Among 8 crystals of space group R3m that contain sulfur, one with a volume per atom of 18.1 Å³ within 0.4 Å³ is sought. Candidates are calculated one after another using vdW-DF-C09 in SIESTA 5.4.2.

Already known for all candidates is the mean atomic mass, shown in the table below.

| candidate | mean atomic mass (u) |
|---|---|
| Sc2Ge2Te4S | 86 |
| NbSeS | 68 |
| Ge2Sb2Te4S | 103 |
| Ge2As2Te4S | 93 |
| FeSnS3 | 54 |
| WSeS | 98 |
| Cu5SeS4 | 52 |
| Ge2Bi2Te4S | 123 |

Earlier calculations on crystals of space group R3m that contain sulfur indicate that mean atomic mass and volume per atom mostly rise together: a higher mean atomic mass usually accompanies a larger volume per atom. The candidates are chosen accordingly. Calculated first, Ge2Bi2Te4S has a volume per atom of 30.0 Å³. Since the result is too high, FeSnS3 is chosen next for its lower mean atomic mass (54 u). Its calculation yields 18.4 Å³. With its result inside the tolerance, this crystal is the one sought, and no further candidates are examined.